# Finding the biaxial strain in the (100) plane that gives TaNbP2 (Imm2) the volume per atom I want

To find the biaxial strain in the (100) plane at which TaNbP2 (Imm2) has a volume per atom of 15.510 Å³ (within 0.030 Å³), I ran a series of PBEsol calculations with GPAW. The calculations can only be done at 0, +1, +2 and +3 %, not at values in between.

A first calculation at +3 % comes out at 16.070 Å³. The value so far is too high, and since stretching a crystal usually gives it more volume, the next setting to try is +1 %, which gives 15.704 Å³. Drawing a straight line through the two most recent points puts the target near −0.1 %, so the next run is at 0 %, the closest setting available, and it yields 15.524 Å³. This is close enough to the target of 15.510 Å³, and the search ends after three runs.

Here is the full list of runs, in the same order as I went through them above.

| strain (%) | volume per atom (Å³) |
|---|---|
| 3 | 16.070 |
| 1 | 15.704 |
| 0 | 15.524 |